Which of 11 crystals that contain barium reaches an elastic constant C44 of 12 GPa, within 3 GPa? To answer this, I computed the elastic constant C44 of one candidate at a time with PBEsol in the unnamed plane-wave code. Table 1 lists the volume per atom of each candidate, taken from earlier calculations.

<table>
<tr><th>candidate</th><th>volume per atom (Å³)</th></tr>
<tr><td>BaZrO3 (cubic perovskite)</td><td>14.6</td></tr>
<tr><td>Ba2TaSbO6 (P4/mmm)</td><td>14.9</td></tr>
<tr><td>Ba2TaInO6 (P4/mmm)</td><td>14.2</td></tr>
<tr><td>Ba2Sb (I4/mmm)</td><td>40.9</td></tr>
<tr><td>BaAl3Cu (I4mm)</td><td>21.3</td></tr>
<tr><td>Ba2ZrTiO6 (P4/mmm)</td><td>13.5</td></tr>
<tr><td>BaTiO3 (P6_3/mmc)</td><td>13.0</td></tr>
<tr><td>KBaV2O6 (Fm-3m)</td><td>11.3</td></tr>
<tr><td>Ba2AlRuO6 (Fm-3m)</td><td>12.1</td></tr>
<tr><td>BaTi2PbO6 (Fm-3m)</td><td>12.3</td></tr>
<tr><td>Ba3AlO5 (I4/mcm)</td><td>16.4</td></tr>
</table>

I chose candidates using a trend seen in earlier results for crystals that contain barium: those with a larger volume per atom mostly have a lower elastic constant C44. The search opened with Ba2AlRuO6, which yielded 124 GPa. That is too high. Moving to a larger volume per atom, I calculated Ba2Sb, whose volume per atom is 40.9 Å³, and found 12 GPa. This matches the target of 12 GPa within the tolerance, so the search ended here after two runs.